At which uniaxial strain along z does the volume per atom of HfCdO3 (cubic perovskite) come to 14.26 Å³, to within 0.05 Å³? This is answered here by r2SCAN calculations using the unnamed code. Only the settings -2.37, 0, +0.78 and +5.81 % can be used for runs.

Starting at 0 %, the calculation yields 13.50 Å³. So far the value is too low. It is known that stretching a crystal usually gives it more volume, and the search is therefore moved to +0.78 %, where 13.60 Å³ results.

From a straight line through the two latest points, the target is expected at about +5.93 %. A run at +5.81 %, the nearest possible setting, gives 14.28 Å³. The result agrees with the target, 14.26 Å³, to within the tolerance. The search is therefore stopped.